We search 15 crystals that contain magnesium for a volume per atom of 33.04 Å³, allowing 0.70 Å³. The volume per atom of each candidate is computed separately with LDA in SIESTA 5.4.2.

For every candidate, the mean atomic mass is known beforehand and given below.

```
candidate            mean atomic mass (u)
Mg2Sc2Te2S3 (P-3m1)                    54
MgBeO2 (P3m1)                          16
Mg2Bi (I4/mmm)                         86
MgCu2 (cubic Laves)                    50
Mg4TeSe2S (Cm)                         52
MgZn2O3 (P3m1)                         34
MgSnPb4Se4S2 (P2/m)                   113
Mg5HgO6 (P-6m2)                        35
MgCdHgTe3 (P3m1)                      120
SrMgS2 (P4/mmm)                        44
MgZnSi2Sb2As2 (C2)                     67
MgAgP (P-62m)                          54
KMg2GaS4 (I-42m)                       36
Mg6SeS5 (P-62m)                        32
Cs2Mg5Sn3 (I4/mmm)                     74
```

In earlier results for crystals that contain magnesium, the mean atomic mass and the volume per atom mostly rose together, with a higher mean atomic mass matching a larger volume per atom. This informs which candidate comes next.

The calculation for MgZnSi2Sb2As2, the first candidate, yields a volume per atom of 25.06 Å³. Too low. The next choice is MgSnPb4Se4S2, whose mean atomic mass of 113 u is higher, and its result is 25.67 Å³. The result falls short of the target. We move to a higher mean atomic mass and take MgCdHgTe3 (120 u), which yields 33.25 Å³. The result is close enough to 33.04 Å³, and this crystal completes the search.